Goal: one of 11 crystals of space group P4mm with a band gap of 2.106 eV, within 0.040 eV. Candidates are calculated singly with HSE06@PBE in GPAW. The geometries come from a prior relaxation carried out with rVV10.

For every candidate, the mean atomic mass is known in advance and given below.

```
candidate  mean atomic mass (u)
MgSn3O4                    55.6
SrSnO2                     59.6
BaSnO2                     72.0
Pb2SeS                    131.4
MgGe2SnO4                  44.0
CdSn3O4                    66.6
SnPbO2                     89.5
ZnSn3O4                    60.7
CaSnO2                     47.7
GeSnO2                     55.8
GeSn3O4                    61.6
```

For crystals of space group P4mm, earlier results link a higher mean atomic mass to a lower value of band gap in most cases. I pick candidates with this in mind.

The search begins with ZnSn3O4. Its band gap is 1.884 eV. That is too low, so I take a crystal with a lower mean atomic mass next: CaSnO2, whose mean atomic mass is 47.7 u. It gives 2.127 eV. With this crystal the search is complete after two runs.